### The Fermi velocity of Ni3Pd (Fm-3m) as a function of pressure

Calculations with PBE, run in GPAW 26.7.0, were set up to find the pressure at which the Fermi velocity of Ni3Pd (Fm-3m) reached 2.478 ×10⁵ m/s, give or take 0.004 ×10⁵ m/s. Only a fixed set of settings was available for the simulations: 0, 2.5, 5 and 7.5 GPa.

A first calculation at 0 GPa yielded 2.448 ×10⁵ m/s.
An extreme setting opened the search and produced a value below the target. The next step therefore went the only way left, to 2.5 GPa, where the result was 2.477 ×10⁵ m/s.
That settled it. The result lay within the tolerance, and two runs had been enough.